We have 11 crystals of space group P4/mmm. We want one with a mean nearest-neighbour distance of 2.62 Å, give or take 0.04 Å. Each candidate is calculated in turn with MACE-MPA-0 in MACE 0.3.16. The mean atomic mass is available for all candidates:

```
candidate,mean atomic mass (u)
Co2RuMo,79
Ca2ScAuO4,48
Fe2CoNi,57
FeCoNi5Pd,64
Cs2YAuI6,131
NbRh,98
Pt5SiSb,161
Cs2AuSbI6,135
FeCoSi4,38
Mn6Zn2BN,49
YTiSO2,40
```

Among crystals of space group P4/mmm, a higher mean atomic mass mostly goes with a larger mean nearest-neighbour distance. Earlier results show this. It guides which candidate to try next. Starting with FeCoNi5Pd, we obtain 2.51 Å. Below the target, so we move to a higher mean atomic mass. NbRh (98 u) yields 2.81 Å. The linear estimate from the last two results is a mean atomic mass of about 76 u. Among the remaining candidates, Co2RuMo is nearest, with 79 u. The result is 2.60 Å. The target was 2.62 Å. This crystal meets it, so the search stops here.